**Search over pressure for a chosen Debye temperature of ScB2 (P6/mmm)**

Using PBEsol in VASP 6.6.1, I searched for the pressure at which ScB2 (P6/mmm) has a Debye temperature of 1214.67 K, to within 5.00 K. The available runs cover 0, 5, 10, 15 and 20 GPa and nothing in between.

I start at 0 GPa and get 1119.05 K. My first run used a setting at one end of the available range, and the value came out too low. That left only the settings on one side. I ran 10 GPa next, and it gave 1172.15 K. A straight line through the last two runs reaches the target at about 18.0 GPa. The nearest setting available is 20 GPa, which gives 1217.49 K. That is within the tolerance, so I ended the search here after three runs.